**Search among crystals that contain nitrogen for a given density**

Which of these 14 crystals that contain nitrogen reaches a density of 7.4 g/cm³ within 0.3 g/cm³? Running them in turn with MACE-MPA-0 in MACE 0.3.16.

Table of candidates with their known mean atomic mass:

| candidate | structure | mean atomic mass (u) |
|---|---|---|
| Zn2InPN4 | I-4 | 41.57 |
| Zr2HfNb2C2N3 | Imm2 | 61.28 |
| Ti3InN4 | Pm-3m | 39.31 |
| HfSi2N4 | I-42d | 41.53 |
| ScAl2N3 | Cc | 23.49 |
| HfTaN | P4/nmm | 124.48 |
| WMo3N4 | C2/m | 65.96 |
| La3AlN | Pm-3m | 91.54 |
| YSc3Ga2N6 | P3m1 | 37.27 |
| CuBC4N4 | P-43m | 17.84 |
| TiNbCN | Pmm2 | 41.70 |
| TiPbN2 | R-3m | 70.77 |
| MnBeN2 | P6_3/mmc | 22.99 |
| Nb3CN2 | Amm2 | 53.12 |

For crystals that contain nitrogen, a higher mean atomic mass mostly goes with a higher density. That is from earlier results. We use it to pick the next candidate.

First candidate: TiNbCN. Density: 6.4 g/cm³.

Under target, so higher mean atomic mass next. Candidate Zr2HfNb2C2N3, mean atomic mass 61.28 u. Result: 8.6 g/cm³.

Linear estimate: mean atomic mass near 50.60 u. Nearest remaining candidate is Nb3CN2, at 53.12 u. Got 7.5 g/cm³.

This crystal is the one we wanted. Search done after three runs.